At which strain along [11-20] under uniaxial stress does the minimum direct gap of LuYO3 (R3c) come to 6.845 eV, within 0.010 eV? Calculations with PBE0 in the unnamed code answer this. The crystal structures were relaxed beforehand with a different method, PBEsol. Calculations can be carried out for -1.5, -0.75, 0, +0.75 and +1.5 % only, and at no other setting.

A first calculation at +1.5 % returns 6.684 eV.

The first run used an end setting of the range and the result was too low. Only settings on one side remain. The next run uses +0.75 %, which gives 6.742 eV.

A straight line through the last two runs reaches the target at about −0.58 %. The nearest available setting is −0.75 %, which gives 6.841 eV.

This is within tolerance of the target, and the search ends.